Which of 10 crystals that contain aluminium has a band gap of 8.04 eV, within 0.10 eV? We calculated the band gap with PW91 in Quantum ESPRESSO, one candidate at a time. All structures used here were relaxed beforehand with PBEsol.

The following table gives the known mean atomic mass of each candidate.

\begin{tabular}{lr}
\hline
candidate & mean atomic mass (u) \\
\hline
AlGa2N3 (P3m1) & 34.7 \\
Al2Cu (I4/mmm) & 39.2 \\
AlF3 (R-3c) & 21.0 \\
Al2GaSbAs2 (I-4m2) & 65.9 \\
YAlGa2N4 (Pm) & 38.9 \\
Al2AsP (Cm) & 40.0 \\
La2Al3Ga3Pt4 (P6/mmm) & 112.4 \\
AlInB4As2P4 (P-4m2) & 38.2 \\
GaAlP2 (Pmc2\_1) & 39.7 \\
Al4Sb3P (P-43m) & 63.0 \\
\hline
\end{tabular}

For crystals that contain aluminium, earlier results indicate that the band gap is mostly smaller where the mean atomic mass is higher. The search made use of this relation.

The search started with Al2Cu, whose band gap comes out as 0.00 eV. To raise the result, we selected a crystal with a lower mean atomic mass: AlF3, at 21.0 u. Its calculation yields 8.02 eV. This agrees with the target of 8.04 eV within the tolerance, so this crystal is the one sought, identified after two runs.